LaZrBr2 (R3m): the biaxial strain in the (0001) plane required for a given density

For LaZrBr2 (R3m), the biaxial strain in the (0001) plane was sought at which the density equals 5.540 g/cm³, within 0.008 g/cm³. The answer was obtained from PBE+D3(BJ) calculations in VASP 6.6.1. Calculations are restricted to the settings -1, -0.5, 0, +0.5 and +1 %, and no others can be run.

The first run, at +0.5 %, gave 5.576 g/cm³. Because the result so far was too high and stretching a crystal usually lowers its density, +1 % was chosen next. It gave 5.536 g/cm³. This agrees with the target of 5.540 g/cm³ within the tolerance. In total, two runs were made.